Finding the biaxial strain in the (001) plane that gives YSc2InN4 (P4mm) a chosen volume per atom

We want the volume per atom of YSc2InN4 (P4mm) to come to 12.537 Å³, within 0.010 Å³, and ask which biaxial strain in the (001) plane achieves this. The answer comes from r2SCAN calculations in VASP 6.6.1. The choice is restricted to -2.25, -1.5, -0.75 and 0 %, since these are the only settings at which a run can be made.

At 0 %, the starting point, the result is 12.655 Å³. So far the value is too high. Physics gives a clear hint here: stretching a crystal usually gives it more volume. Following that hint, we move to -0.75 % and obtain 12.541 Å³. This meets the tolerance, and no further runs are needed.